Our goal: tune the pressure until the minimum direct gap of LiTa2AgO6 (Cmmm) comes to 1.641 eV, to within 0.007 eV. Each run is a vdW-DF calculation done in SIESTA. We took the structures as relaxed with PBE and did not relax them again. Keep in mind that runs are possible only at 0, 2, 4 and 6 GPa, and at no other setting.

At 0 GPa, our first calculation comes out at 1.696 eV.

Since the first run sat at one end of the range and its value was already too high, there is only one direction left to go. So we move to 2 GPa, which gives 1.641 eV.

That is within the tolerance, and the search stops after two runs.